The question here is which biaxial strain in the (0001) plane brings the volume per atom of NbFeS4 (P-6m2) to 16.92 Å³, within 0.04 Å³. I ran PBE+D3(BJ) in VASP 6.6.1 to find it. The available runs cover -1.5, -0.75, 0, +0.75 and +1.5 % and nothing in between.

My first calculation is at -1.5 %. It gives 16.69 Å³.

At this point the value was too low, and it is known that stretching a crystal usually gives it more volume. Following that, I tried 0 %, which gave 17.11 Å³.

By a linear estimate from the last two runs, the target lies near -0.68 %. I run the closest available setting, -0.75 %, and get 16.90 Å³.

That is within the tolerance, so I ended the search here after three runs.